**Finding the biaxial strain in the (001) plane that gives Co2Pt3Si10 (I4/mmm) a chosen volume per atom**

Problem: find the biaxial strain in the (001) plane for which the calculated volume per atom of Co2Pt3Si10 (I4/mmm) lies within 0.03 Å³ of 14.66 Å³. Method: PBEsol, in VASP 6.6.1. Only the following settings are available for runs: -2.4, -1.2, 0, +1.2 and +2.4 %.

At +1.2 %, the starting point, the result is 14.55 Å³.

At this stage the value is too low. Physics helps with the next step: stretching a crystal usually gives it more volume. We therefore choose +2.4 %, which gives 14.67 Å³.

We have reached the target of 14.66 Å³ within the tolerance, which ends the search.

Interpolated between the runs, the value would equal 14.66 Å³ at roughly +2.30 %.